# Setting the Fermi velocity of HfTaC2 (P4/mmm) by pressure

This search finds the pressure that gives HfTaC2 (P4/mmm) a Fermi velocity of 7.905 ×10⁵ m/s, within 0.010 ×10⁵ m/s. Each run is a PBEsol calculation in Elk 10.4.9. The geometries used here were relaxed with PBE in an earlier step. Calculations are available only at 0, 5, 10, 15 and 20 GPa.

A first calculation at 0 GPa returns 7.803 ×10⁵ m/s. The opening run, at an extreme setting, gave too low a value. That leaves settings on a single side. Next is 10 GPa, with a result of 7.911 ×10⁵ m/s. This matches the target within the tolerance. The search ends here, after two runs. Exactly 7.905 ×10⁵ m/s would follow at about 9.44 GPa, by interpolation between the runs.